# Which biaxial strain in the (001) plane gives AlGa2N3 (Cmc2_1) the wanted minimum direct gap

The aim was to find the biaxial strain in the (001) plane at which the minimum direct gap of AlGa2N3 (Cmc2_1) reached 4.28 eV, within 0.01 eV. Calculations with GLLB-SC in GPAW were used. Structure relaxation had been done earlier with PBEsol. Runs were possible only at -2.4, -1.6, -0.8 and 0 %.

The search started at 0 %, which gave 4.23 eV. An initial value below the target, obtained at the limit of the range, left settings on only one side to try. Next was −0.8 %: 4.28 eV. The result fell inside the tolerance, so no further runs were made. The search took two runs.